Using VASP with PBE, runs at several settings were made to find the biaxial strain in the (001) plane at which the density of Hf2Ni3Si4 (Cmce) is 8.561 g/cm³, within 0.020 g/cm³. Only the settings 0, +1, +2 and +3 % were available for the runs.

I started with a run at +1 %, which gives 8.662 g/cm³. Physics gives a clear hint here: stretching a crystal usually lowers its density. With the value too high, the next setting to try was +2 %, and it produced 8.551 g/cm³. Since this result lies within the tolerance, the search was complete after two runs. If one interpolates between the runs, the value of exactly 8.561 g/cm³ would lie at about +1.91 %.